Which of the crystals that contain copper meets a set elastic constant C12

We search 10 crystals that contain copper for one with an elastic constant C12 of 133 GPa, within 4 GPa, computing candidates one by one with PET-OMat-S in UPET. For each candidate, the volume per atom from earlier calculations is as follows.

```
candidate	volume per atom (Å³)
Ni3Cu7Ag2 (P-4m2)	12.477
AlCu3Pt4 (I4/mmm)	13.921
InCuSn (half-Heusler)	21.996
Cu6TeS5 (P3m1)	18.711
Ti2Al2Cu (R3m)	15.915
MnCuAgSiTe4 (I-4)	29.252
Al6Cu2Pt (P-3m1)	16.574
CuBr (zinc blende)	23.178
NiCuSn (P3m1)	15.989
CoNi2Cu2Rh (P3m1)	11.851
```

Guiding the search is a trend seen earlier in crystals that contain copper, whose members with a larger volume per atom mostly show a lower elastic constant C12.

We start with Al6Cu2Pt, which gives 74 GPa.

The value lies below the target. Next is CoNi2Cu2Rh, whose volume per atom of 11.851 Å³ is smaller, and it gives 130 GPa.

With this result, the crystal that was looked for is found after two runs.